At which biaxial strain in the (100) plane does the mean nearest-neighbour distance of ZrSi2O6 (C222) reach 1.6515 Å, within 0.0006 Å? PBEsol calculations in VASP answer this. Calculations are limited to the settings -4.5, -3, -1.5 and 0 %.

At 0 %, the first result is 1.6597 Å.

So far the result is too high, and stretching a crystal usually moves its atoms apart. The search therefore moves to -3 % and obtains 1.6516 Å.

That meets the target 1.6515 Å within the tolerance. Search complete after two runs.